In this protocol the biaxial strain in the (001) plane is varied until the density of Ti2AlCu (Pmmm), calculated with PET-OMat-S in UPET 0.3.1, matches 4.998 g/cm³ within 0.010 g/cm³. Within the present set of calculations, the setting can take only the values -1.5, 0, +1.5 and +3 %, and values in between are not accessible.

The search opens with a run at 0 %, which gives 5.087 g/cm³. As the current result is too high and stretching a crystal usually lowers its density, the search continues on the side this indicates, with +3 %. That run gives 4.910 g/cm³.

Fitting a straight line to the last two results suggests a setting of about +1.5 %. The run at +1.5 %, which is closest to this estimate, gives 4.996 g/cm³. Since this falls inside the tolerance, the search ends, after three runs in total.